Which of these 12 point defects in crystals that contain iron has a change in volume per atom of 0.56 %, within 0.10 %? To answer that, the candidates were calculated one at a time with PET-MAD-S 1.6 in UPET.

The table below lists the distance to the site's neighbours for each candidate, as known from earlier calculations.

\begin{tabular}{lrrr}
\hline
candidate & crystal structure & defect & mean distance to neighbours (Å) \\
\hline
HfCrFe2 & P4/mmm & 12.5\% Zr & 2.8125 \\
Zr2Fe & I4/mcm & Cu-doped, cell of 24 atoms & 2.7826 \\
Zr6FeTe2 & P-62m & Se-doped, cell of 27 atoms & 2.9280 \\
FeTe2 & Pnnm & 12.5\% Co & 2.5842 \\
Be5Al4Fe2 & C2/m & Zn-doped, cell of 33 atoms & 2.2750 \\
SrFe2As2 & I4/mmm & 10\% Sn & 2.4821 \\
VAlFe2 & Immm & 6.25\% Zn, +2\% biaxial strain in the (110) plane & 2.5475 \\
MnFeNi & P3m1 & 11.1\% Cr & 2.4455 \\
Zr2FeRuSe2 & R3m & 25\% As & 2.7961 \\
LaFe4P12 & Im-3 & 12.5\% Al & 2.4626 \\
LiFeP & P4/nmm & 12.5\% Sb & 2.4724 \\
TiFe2Sn & Heusler & 12.5\% Al & 2.5400 \\
\hline
\end{tabular}

Earlier results for point defects in crystals that contain iron show that those with a larger distance to the site's neighbours mostly have a smaller change in volume per atom. That gives a sensible way to choose which candidate to try.

I started with Cu-doped Zr2Fe, which gives 0.40 %. The value is too low. Going to a smaller distance to the site's neighbours leads to FeTe2 with 12.5% Co at 2.5842 Å, which gives 0.27 %. The result for FeTe2 with 12.5% Co moved away from the target, against the rule of thumb, so the distance to the site's neighbours is not all that counts. The search goes on. Since the value falls short, the next candidate is VAlFe2 with 6.25% Zn, whose distance to the site's neighbours of 2.5475 Å is smaller. The result is 0.51 %. This crystal is the answer, since its result is within the tolerance of the target.